Among 15 crystals of space group Pmmm that contain oxygen, we seek one whose volume per atom equals 16.4 Å³ within 0.1 Å³. The volume per atom is computed with PET-OMat-S in UPET, for a single candidate per run.

We already know the mean atomic mass of all candidates, as listed here.

<table>
<tr><th>candidate</th><th>mean atomic mass (u)</th></tr>
<tr><td>Ba2LaAg3O7</td><td>65</td></tr>
<tr><td>TiTa2NbO8</td><td>53</td></tr>
<tr><td>HfTi2MoO8</td><td>42</td></tr>
<tr><td>HfNb3O8</td><td>49</td></tr>
<tr><td>TiGe3O8</td><td>33</td></tr>
<tr><td>ZrHfMo2O8</td><td>49</td></tr>
<tr><td>ZrHfGe2O8</td><td>45</td></tr>
<tr><td>HfNbVIrO8</td><td>54</td></tr>
<tr><td>LiScMn2O4</td><td>28</td></tr>
<tr><td>HfTi2NbO8</td><td>41</td></tr>
<tr><td>ZrHfSi2O8</td><td>38</td></tr>
<tr><td>HfNb2VO8</td><td>45</td></tr>
<tr><td>Ti3GeO8</td><td>29</td></tr>
<tr><td>ZrHfSn2O8</td><td>53</td></tr>
<tr><td>Ti2TaRuO8</td><td>42</td></tr>
</table>

Earlier results for crystals of space group Pmmm that contain oxygen show that those with a higher mean atomic mass mostly have a larger volume per atom. This guides the choice of the next candidate. For LiScMn2O4, the first candidate, the volume per atom is 11.1 Å³. Too low. The next candidate should have a higher mean atomic mass, so we take Ba2LaAg3O7, whose mean atomic mass is 65 u. Result: 16.4 Å³. The search is complete: this is the crystal we were after, found after two runs.